### Locating a desired lattice parameter c among crystals of the WC type

Among 12 crystals of the WC type, one with a lattice parameter c of 4.4876 Å, within 0.0700 Å, was sought by calculating candidates in sequence with Quantum ESPRESSO and PBE. The mean atomic mass of each candidate is already known and is listed below.

| candidate | mean atomic mass (u) |
|---|---|
| GaN | 41.9 |
| AlN | 20.5 |
| BeAl | 18.0 |
| BN | 12.4 |
| CoRh | 80.9 |
| NiAu | 127.8 |
| InN | 64.4 |
| WP | 107.4 |
| NiPd | 82.6 |
| FeNi | 57.3 |
| TaP | 106.0 |
| RuMo | 98.5 |

For crystals of the WC type, earlier results indicate that the lattice parameter c is mostly larger where the mean atomic mass is higher. I chose the candidates accordingly.

A first calculation for FeNi gave 4.1263 Å.

To bring the value up, I chose CoRh, whose mean atomic mass is higher at 80.9 u. Its result was 4.1986 Å.

With the result too low, a higher mean atomic mass was called for, and RuMo (98.5 u) came next, giving 4.4471 Å.

This crystal is the one that was sought, and the search ended after three runs.